What biaxial strain in the (001) plane puts the electronic permittivity of BaTiO3 (Amm2) at 5.92? Within 0.01 is good enough. We try settings one by one with PBEsol in VASP. The choices are -2.4, -1.2, 0, +1.2 and +2.4 %. Those are the only settings we can run.

We start at +1.2 %. That gives 5.98. We're above the target. Which way to move? One run can't say. So we try -1.2 %, and get 6.05. Draw a straight line through the last two runs. It hits the target at about +3.3 %. The nearest setting we can use is +2.4 %. There we get 5.92. This one is within the tolerance. So we are finished. It took three runs.